Finding a crystal with a given longitudinal speed of sound among crystals that contain scandium

Which of 12 crystals that contain scandium has a longitudinal speed of sound of 6.667 km/s, within 0.100 km/s? We calculated the longitudinal speed of sound one candidate at a time with MACE-MPA-0 in MACE. For each candidate the volume per atom is already known from earlier calculations:

| candidate | volume per atom (Å³) |
|---|---|
| Y2Sc2AlInN6 (P2/m) | 12.4 |
| Sc3InC (Pm-3m) | 18.7 |
| YScAlN3 (Pm) | 11.8 |
| Sc2ZrRu3P3 (Amm2) | 15.2 |
| ScNbB2 (Pmc2_1) | 12.2 |
| Sc2HfO5 (Cmc2_1) | 13.7 |
| ScMnAu4 (C2/m) | 18.1 |
| Sc4O (Pm-3m) | 19.0 |
| ScNbNi2 (Pm) | 15.4 |
| Sc2AlGa (Cmmm) | 19.2 |
| ScTaGa2Pt2 (Pmc2_1) | 16.6 |
| ScIn2N3 (Cc) | 15.6 |

Among crystals that contain scandium, a larger volume per atom has mostly gone with a lower longitudinal speed of sound in earlier results, and this guides which candidate to try.

The first candidate is ScMnAu4, whose longitudinal speed of sound comes out as 3.653 km/s. Since the result is too low, we chose YScAlN3, whose volume per atom is smaller at 11.8 Å³, and obtained 7.571 km/s. A linear estimate from the last two results points to a volume per atom of about 13.3 Å³. Among those left, Sc2HfO5 (13.7 Å³) is closest, with a result of 6.822 km/s. Too high, so a larger volume per atom was needed next. ScNbNi2, with a volume per atom of 15.4 Å³, yields 5.022 km/s. The result is under the target, so the next choice was Sc2ZrRu3P3, with its smaller volume per atom of 15.2 Å³. It gives 6.726 km/s. That is close enough to the target, 6.667 km/s, and the search ends with this crystal after five runs.